Using biaxial strain in the (0001) plane to adjust the band gap of Na3LiICl3 (R3m)

Our task is to find the biaxial strain in the (0001) plane that brings the band gap of Na3LiICl3 (R3m) to 3.607 eV, within 0.010 eV. Each trial is a calculation with r2SCAN+rVV10, run in VASP. The atomic positions and cell shapes had already been relaxed with PBEsol. The present calculations start from those structures. Runs can only be made at -1, 0, +1 and +2 %.

The first run, at 0 %, gives 3.477 eV.

This falls short of the target. A single run cannot tell us which way to move, so we add a run at -1 %. It gives 3.402 eV.

Drawing a straight line through the last two results, we expect the target near +1.7 %. We run at +2 %, the closest setting available, and obtain 3.608 eV.

That value is near enough to the target, so we stop after three runs.